For ZrSi4GeN8 (R3m), the biaxial strain in the (11-20) plane is sought at which the density equals 4.629 g/cm³ within 0.010 g/cm³. The search uses GFN1-xTB as implemented in tblite. The set of permitted settings is limited to -1, 0, +1 and +2 %, and any run must use one of these.

Starting at 0 % yields 4.762 g/cm³. The value so far is too high. Since stretching a crystal usually lowers its density, the next setting lies on the side this indicates, and +1 % gives 4.694 g/cm³. A straight line through the last two runs reaches the target at about +2.0 %. The nearest available setting is +2 %, which gives 4.626 g/cm³. The search therefore stops at +2 %, where the value of 4.626 g/cm³ meets the target of 4.629 g/cm³. In all, three runs were needed.